## The elastic constant C44 of crystals that contain tantalum: selection of a crystal with the wanted value

From 10 crystals that contain tantalum, a crystal with an elastic constant C44 of 25.3 GPa, within 4.0 GPa, is to be found. Candidates are calculated singly with AM05 in SIESTA 5.4.2. From previous calculations, the volume per atom is available for each candidate. These values are given below.

| candidate | structure | volume per atom (Å³) |
|---|---|---|
| TaN | WC type | 10.62 |
| TaNiSi | half-Heusler | 14.67 |
| TaGe | rock salt | 17.64 |
| Ba2TaAlO6 | Fm-3m | 12.66 |
| Li2TaSbO6 | R-3 | 10.77 |
| Ba2ScTaO6 | P4/mmm | 13.86 |
| Ta3MoC4 | Pm-3m | 10.73 |
| TaMoC2 | P4/mmm | 10.54 |
| TaB | rock salt | 11.81 |
| TaNbC2 | P4/mmm | 10.95 |

Among crystals that contain tantalum, a larger volume per atom has mostly been found together with a lower elastic constant C44 in earlier calculations, and the search is guided accordingly.

An elastic constant C44 of 135.3 GPa is obtained for Ba2TaAlO6, the first candidate. The result is too high. TaGe, whose volume per atom is larger at 17.64 Å³, follows and gives 27.4 GPa. This crystal is therefore the one that was sought, and the search ends.